Sought: the biaxial strain in the (0001) plane that gives Al2Ga3In3As8 (P3m1) an in-plane stress of 2.6 GPa, within 0.3 GPa. All runs were made with PET-OMat-S in UPET. No settings other than -2.4, -1.2, +1.2 and +2.4 % were considered in the calculations.

First, a run at +1.2 % is performed, giving 1.4 GPa.

The next run used +2.4 %, which gave 2.7 GPa. This setting was chosen on the side indicated by physics, since more stretching needs more tensile stress and the preceding value was too low. The deviation from the target is within the tolerance. The search was therefore closed.